In this example, the question is at which shear strain between [100] and [010] the mean nearest-neighbour distance of HfTi3Si4 (Pm) reaches 2.467 Å, within 0.001 Å. To answer it, we run calculations with LDA in VASP. You cannot pick any value you like here. Runs are possible at 0, +0.75, +1.5 and +2.25 %, and at no other settings.

Our first try is at +2.25 %, and it gives 2.463 Å.

The first run already used a setting at the end of the range, and its value came out too low. That leaves only the settings on one side of it, so the next run uses +1.5 %. It gives 2.467 Å.

Since this lies within the tolerance, no further runs are needed.